## Pressure as a control on the lattice parameter c of HgGeO3 (R32)

We sought the pressure at which the lattice parameter c of HgGeO3 (R32) reached 13.149 Å to within 0.020 Å, using LDA calculations in CP2K 2026.2. Runs were possible only at 0, 3, 6 and 12 GPa.

A first run at 0 GPa gave 13.262 Å. The value was too high. Since pressure usually shortens the lattice parameters, the next run used 3 GPa, which gave 13.155 Å. The run at 3 GPa gave 13.155 Å, which met the target of 13.149 Å, after two runs.